## Target longitudinal speed of sound in crystals of space group R-3m that contain nitrogen

Among 10 crystals of space group R-3m that contain nitrogen, the target is a longitudinal speed of sound of 5.8 km/s to within 0.2 km/s. Calculations use PBE in VASP 6.6.1 and treat one candidate at a time. Already available is the mean atomic mass of every candidate, as shown below.

| candidate | mean atomic mass (u) |
|---|---|
| GeSnN2 | 54.84 |
| Sc3GaN4 | 32.58 |
| Hf5C2N3 | 95.85 |
| Sc4AlN5 | 27.68 |
| Sr2NF | 52.06 |
| HfGeN2 | 69.78 |
| InBiN2 | 87.95 |
| Sc3AlN4 | 27.23 |
| ScGaN2 | 35.67 |
| Sc3InN4 | 38.21 |

The search draws on a trend seen earlier for crystals of space group R-3m that contain nitrogen: a higher mean atomic mass mostly comes with a lower longitudinal speed of sound.

For Sc3AlN4, the first candidate, the longitudinal speed of sound comes out at 9.8 km/s. That is too high, so a crystal with a higher mean atomic mass comes next: InBiN2, with a mean atomic mass of 87.95 u. It gives 4.8 km/s. The last two results, on a straight line, place the target near a mean atomic mass of 75.81 u. We take HfGeN2, the closest of the rest at 69.78 u, and obtain 5.7 km/s. The search therefore ends: this is the crystal sought.